# Determination of the biaxial strain in its plane that sets the band gap of Ga2SeS (single layer)

Target: a band gap of 1.6 eV for Ga2SeS (single layer), within 0.1 eV. Parameter: biaxial strain in its plane. Method: PBE+D3(BJ) in CP2K 2026.2. Runs are limited to 0, +1.5, +3 and +4.5 %.

The first run, at 0 %, gives 2.2 eV. Because the first run was made at an end setting and gave a value above the target, the search can continue on one side only. The next run uses +1.5 % and gives 1.9 eV. A straight line through the last two points meets the target at about +3.0 %, so the next run is at +3 %, the nearest available setting. It gives 1.6 eV. The deviation from the target is within the tolerance, which ends the search.